Among 10 crystals that contain zinc, we search for one with a longitudinal speed of sound of 7.6 km/s within 0.2 km/s. Candidates are computed one by one using PBEsol in VASP.

The mean atomic mass of each candidate is already known and listed below.

| candidate | mean atomic mass (u) |
|---|---|
| MgZnTeSe (R3m) | 74.06 |
| Y3Mg2Zn (P-3m1) | 63.45 |
| Zn3CdTe3Se (P3m1) | 96.29 |
| Mg3ZnO4 (Cmmm) | 25.29 |
| MgZnAl4Te8 (F-43m) | 87.03 |
| Mg2ZnCdS4 (R-3m) | 44.33 |
| ZnCd2HgSe3S (Pm) | 94.97 |
| ZnGeP2 (I-42d) | 49.99 |
| Zn2Al3InO8 (R-3m) | 32.47 |
| Li4Zn4Sb3P (P-43m) | 57.13 |

Guided by earlier results for crystals that contain zinc, in which a higher mean atomic mass mostly accompanies a lower longitudinal speed of sound, the search picks candidates accordingly.

1. For Zn3CdTe3Se, the first candidate, the calculated longitudinal speed of sound is 3.7 km/s.
2. Since the value is too low, Zn2Al3InO8 is tried next, having a lower mean atomic mass of 32.47 u. It yields 7.6 km/s.

This crystal is the one sought, and the search ends after two runs.